Matching a wanted volume per atom within a set of crystals that contain zirconium

Which of these 15 crystals that contain zirconium has a volume per atom of 13.993 Å³, within 0.500 Å³? To find out, we calculate the volume per atom candidate by candidate, with r2SCAN+rVV10 in VASP 6.6.1. Each candidate comes with a known mean atomic mass, listed here.

```
candidate     structure  mean atomic mass (u)
ZrTaTe4            P2/m                 130.4
ZrPt3        Cu3Au type                 169.1
Zr3Ni2RuSi3        P3m1                  64.0
Zr2HfSnS8          P2/m                  61.3
ZrTiC2             R-3m                  40.8
ZrZnNi4           F-43m                  65.2
ZrWTeSe3           P3m1                 106.6
Mg2ZrSiO6            R3                  26.4
Zr2Sn2SeS7         P3m1                  60.3
BaZrN2           P4/nmm                  64.1
Zr3HfO8           P-4m2                  48.3
ZrSnS4             C2/m                  56.4
Ba2ZrTiO6        P4/mmm                  51.0
BaZrO3           I4/mcm                  55.3
ZrZnIr2         Heusler                 135.3
```

Among crystals that contain zirconium, a higher mean atomic mass has mostly gone together with a larger volume per atom in earlier results. This helps us decide which candidate to try next.

The first candidate is Zr2HfSnS8, and its volume per atom comes out as 22.897 Å³. The result is above the target. We therefore choose a candidate with a lower mean atomic mass, namely Mg2ZrSiO6 at 26.4 u, and obtain 9.817 Å³. The last two results give a linear estimate. The target should lie at a mean atomic mass of about 37.5 u. Among those left, ZrTiC2 is closest at 40.8 u. It yields 11.589 Å³. From a linear estimate based on the last two runs, the target should lie at a mean atomic mass near 60.3 u. The closest candidate left is Zr2Sn2SeS7, with 60.3 u. Its result is 23.397 Å³. A linear estimate gives a mean atomic mass of about 44.8 u. Among the remaining candidates, Zr3HfO8 comes closest at 48.3 u. It gives 11.119 Å³. A linear estimate gives a mean atomic mass of about 51.1 u. Among the remaining candidates, Ba2ZrTiO6 comes closest at 51.0 u. It gives 13.847 Å³. Since this falls within the tolerance, this crystal is the answer, found after six runs.